The goal is a mean nearest-neighbour distance of 2.117 Å for TiSnPb2O6 (P4/mmm), give or take 0.002 Å. The question is what pressure gets there. We use MACE-MPA-0 calculations in MACE 0.3.16 to find out. Runs were possible at a fixed set of settings only. These were 0, 5, 10 and 15 GPa.

The search begins at 0 GPa, with a result of 2.153 Å.

It is known that pressure usually brings the atoms closer together. With the value too high, the search turns to 5 GPa. The result there is 2.134 Å.

A linear estimate from the last two results points to about 9.5 GPa. We run the closest setting, 10 GPa, and get 2.117 Å.

The value is within the tolerance. No further runs are needed.

The table below lists every run described above, in the order they were made.

\begin{tabular}{lr}
\hline
pressure (GPa) & mean nearest-neighbour distance (Å) \\
\hline
0 & 2.153 \\
5 & 2.134 \\
10 & 2.117 \\
\hline
\end{tabular}